Task: find the strain along [100] under uniaxial stress at which the volume per atom of Ba2HfTiO6 (Pmm2) reaches 14.037 Å³, within 0.010 Å³. Calculations with PBE in VASP answer this. The answer must come from runs at -2, -1, 0, +1 and +2 %, since these are the only settings that can be computed.

The first run, at +1 %, gives 14.235 Å³. Stretching a crystal usually gives it more volume. As the value is too high, -1 % is the next setting to try. It gives 14.097 Å³.

The last two runs, joined by a straight line, meet the target at roughly -1.9 %. The next run is at -2 %: 14.032 Å³. This is close enough to 14.037 Å³. The search is complete.